This section looks for one among 11 crystals of space group Cm that contain sulfur with a formation energy of -0.464 eV/atom, within 0.020 eV/atom. Candidates are calculated one at a time with rVV10 in VASP. The mean atomic mass is already known for all candidates. It is given in the table below.

| candidate | mean atomic mass (u) |
|---|---|
| Pt2MoSnS8 | 71.8 |
| Sn2Te2SeS | 100.6 |
| Hf2SeS3 | 88.7 |
| W4Te5S3 | 122.5 |
| PtSn2Se3S3 | 85.1 |
| Pt2ReSnS8 | 79.3 |
| Cd3Sn3Te3SeS2 | 101.6 |
| HfVPd3S10 | 58.0 |
| ReSnSe2S2 | 87.8 |
| Ga4Se3S | 68.5 |
| GeSn2Sb6Te9S3 | 108.8 |

For crystals of space group Cm that contain sulfur, a higher mean atomic mass mostly goes with a higher formation energy. The search uses this as a guide. The first candidate is Cd3Sn3Te3SeS2. Its formation energy comes out as -0.394 eV/atom. This lies above the target. A crystal with a lower mean atomic mass is tried next: Sn2Te2SeS, at 100.6 u. The result is -0.144 eV/atom. Against the rule of thumb, Sn2Te2SeS moved the result away from the target. So the mean atomic mass is only a rough guide. The search goes on. With the result too high, the search moves to PtSn2Se3S3, whose mean atomic mass is 85.1 u, a lower value. It yields -0.400 eV/atom. On a straight line through the last two points, the target lies at a mean atomic mass of about 81.2 u. Pt2ReSnS8, with 79.3 u, is nearest among those left. Its result is -0.398 eV/atom. This is further from the target than before, although the rule of thumb said otherwise. The case of Pt2ReSnS8 shows that the mean atomic mass is not all that counts. The search goes on. As the result exceeds the target, the search turns to a crystal with a lower mean atomic mass, namely Pt2MoSnS8 (71.8 u), and obtains -0.461 eV/atom. The value is close enough to -0.464 eV/atom. This crystal is therefore the answer.